Tuning the band gap of Al2Ga6AsP7 (P3m1) through the biaxial strain in the (0001) plane

This search targets a band gap of 1.49 eV (within 0.01 eV) for Al2Ga6AsP7 (P3m1) by varying the biaxial strain in the (0001) plane. All runs use rSCAN in GPAW. All structures were relaxed with r2SCAN prior to the calculations reported here. Calculations were feasible at 0, +0.75, +1.5 and +2.25 % and at no other setting.

The initial run at 0 % gives a value of 1.62 eV. I began at an extreme of the setting range and obtained a value above the target. That left settings on one side only, and I continued with +0.75 %, which yielded 1.60 eV. I continue in the same direction to +1.5 %, as the previous step was too short. It gives 1.49 eV. This is close enough to 1.49 eV to meet the tolerance, and I stopped there.